We search for the thickness of a film with (10-10) faces that brings the surface energy of Ca2PbF6 (P-3m1) to 0.386 J/m² within 0.006 J/m², using PBE in GPAW 26.7.0. The available runs cover 3.5, 7, 10.4 and 13.9 Å and no settings in between.

The first run, at 10.4 Å, gives 0.507 J/m². That lies above the target. One run cannot show which way to move, so the next run goes to 13.9 Å and gives 0.511 J/m².

The last step goes the wrong way, so the next run moves to the other side, 3.5 Å. It gives 0.383 J/m². This lies within the tolerance around the target of 0.386 J/m², so the search stops after three runs.

The table below gives the full sequence of runs, in the order in which we made them.

<table>
<tr><th>thickness (Å)</th><th>surface energy (J/m²)</th></tr>
<tr><td>10.4</td><td>0.507</td></tr>
<tr><td>13.9</td><td>0.511</td></tr>
<tr><td>3.5</td><td>0.383</td></tr>
</table>